## Search among crystals of two elements for a crystal with a given transverse speed of sound

Candidates from 15 crystals of two elements are calculated one by one with PBEsol in VASP 6.6.1 until one has a transverse speed of sound of 5.313 km/s within 0.100 km/s. Previously calculated volumes per atom of the candidates are given in the table below.

| candidate | structure | volume per atom (Å³) |
|---|---|---|
| CoPt7 | Fm-3m | 14.58 |
| LuPd3 | Cu3Au type | 16.07 |
| CaCl2 | Pnnm | 27.31 |
| MgTl | CsCl type | 23.73 |
| NbAu3 | P4/mmm | 16.95 |
| NiO | R-3m | 8.74 |
| GaN | R-3m | 11.86 |
| VMo3 | Immm | 14.72 |
| SrAl2 | cubic Laves | 23.00 |
| Pt2W | Immm | 14.97 |
| SnO2 | I4_1/amd | 13.79 |
| Nb2Mo | I4/mmm | 16.65 |
| Nb3Cu | Cmmm | 16.04 |
| TiSi2 | Fddd | 13.80 |
| PdBi | NiAs type | 22.10 |

Since earlier results for crystals of two elements show that a larger volume per atom mostly goes with a lower transverse speed of sound, the choice follows this trend.

The first candidate, CaCl2, gives 2.343 km/s.

A smaller volume per atom should raise the result, so TiSi2 (13.80 Å³) is calculated next, giving 5.369 km/s.

It is thus the crystal sought, identified after two runs.